**Finding the biaxial strain in the (001) plane that gives Hf2NiRu (P4/mmm) the wanted mean nearest-neighbour distance**

I want to know at which biaxial strain in the (001) plane the mean nearest-neighbour distance of Hf2NiRu (P4/mmm) comes to 2.7993 Å, within 0.0010 Å. To find out, I run PBE calculations in SIESTA. For this question, I am limited to -1, 0, +1 and +2 %.

I start with a run at 0 % and obtain 2.7813 Å. My result is too low at this point. Since stretching a crystal usually moves its atoms apart, the next setting should be +2 %. It gives 2.7992 Å. This is within the tolerance, so the search ends here.